## Finding the share of Se replaced by S that gives Sn3PbSe4 (Pm-3m) a chosen Debye temperature

The question here is which share of Se replaced by S brings the Debye temperature of Sn3PbSe4 (Pm-3m) to 240.49 K, with a tolerance of 2.00 K. The runs were done with PBEsol in the unnamed code. Runs are possible only at the following settings: 0, 25, 50, 75 and 100 %.

Starting at 50 %, we get 248.13 K.

We are above the target and cannot yet tell which way to move, so we run at 25 %. The result is 240.41 K. That is within the tolerance, which ends the search after two runs.